Which of these 13 crystals of four elements has a band gap of 4.75 eV, within 0.20 eV? We find out by running HSE06 in the unnamed plane-wave code on one candidate at a time.

From earlier calculations we already have the formation energy of each candidate, and we put them in a table.

| candidate | structure | formation energy (eV/atom) |
|---|---|---|
| Y5ScAs3Te3 | Cm | -1.709 |
| ScTaPb2O6 | I4/m | -2.412 |
| AlGaIn2N4 | R3m | -0.365 |
| NiCu2Pd3Sn2 | Pmmm | -0.380 |
| Al3AgAs2Se2 | P-4m2 | -0.680 |
| BaSrCuO3 | Pmmn | -1.998 |
| Ba2ZrSnO6 | Fm-3m | -2.860 |
| Zr2HfTiO8 | Cmm2 | -3.453 |
| ZrNb2VN4 | P3m1 | -1.286 |
| BaSr3Sb2O | I4mm | -1.725 |
| ZnCu2GeSe4 | I-4 | -0.498 |
| Sr2ZnWO6 | I4/m | -2.502 |
| Zr3HfCN3 | Pm-3m | -1.662 |

Earlier results for crystals of four elements show that those with a higher formation energy mostly have a smaller band gap. We use that to pick which candidate to try. We begin with NiCu2Pd3Sn2 and get 0.00 eV. That is too low, so we pick a crystal with a lower formation energy: Sr2ZnWO6, at -2.502 eV/atom, which gives 4.71 eV. This crystal meets 4.75 eV, and we need to look no further.